# Finding the shear strain between [0001] and [1-100] that gives Sc2InN3 (P-3m1) a chosen mean nearest-neighbour distance

For Sc2InN3 (P-3m1), the mean nearest-neighbour distance depends on the shear strain between [0001] and [1-100]. The search seeks a mean nearest-neighbour distance of 2.2703 Å, within 0.0020 Å. The calculations use VASP with PBE. The possible settings are 0, +1.2, +2.4 and +3.6 %. Values between them were not calculated.

At +2.4 %, the first result is 2.2576 Å. The value is below the target. The direction is not yet known, so a second run follows at +3.6 %. The result is 2.2451 Å. The last two runs define a straight line. It meets the target at about +1.2 %. The next run is at +1.2 %, the nearest setting. The result is 2.2700 Å. This is within the tolerance, and the search ended.